For 14 crystals of space group I-4, the aim is to find one with a band gap of 1.16 eV (tolerance 0.10 eV). The band gap was obtained one candidate at a time, using PBEsol in GPAW.

The mean atomic mass is already known for every candidate and is listed below.

```
candidate,mean atomic mass (u)
AlGaIn2Sb4,101.67
CaGaInTe4,105.00
Zn4SiGeO8,35.02
AlGaHgSe4,87.60
ZrGeSn2O8,44.11
GaCdBiS4,74.19
ScTaGe2O8,41.60
GaInAg2Te4,113.84
Ag2HgGeS4,77.15
BaSrWMoO8,52.73
AlAg2BSe4,71.18
Zn2SiSnP4,50.18
NiCu2SnS4,54.09
CuAgHgSiS4,66.04
```

The choice was guided by a trend seen in earlier results for crystals of space group I-4: a higher mean atomic mass mostly comes with a smaller band gap.

The first candidate is CuAgHgSiS4, for which a band gap of 0.40 eV is obtained. The value is too low. A candidate with a lower mean atomic mass, Zn2SiSnP4 at 50.18 u, was calculated next and yields 1.09 eV. This crystal meets the tolerance and is the one that was looked for.